Setting the volume per atom of BAs (zinc blende) by varying the biaxial strain in the (110) plane

We ask at which biaxial strain in the (110) plane the volume per atom of BAs (zinc blende) reaches 12.8 Å³, within 0.1 Å³. We answer this with GFN1-xTB calculations in tblite 0.8.0. Calculations are available only at -1, 0, +1 and +2 %.

At 0 %, the first calculation yields 13.1 Å³.

The result to date is too high. The next step follows from the fact that stretching a crystal usually gives it more volume. Setting -1 % gives 12.8 Å³.

With this result inside the tolerance, the search stops.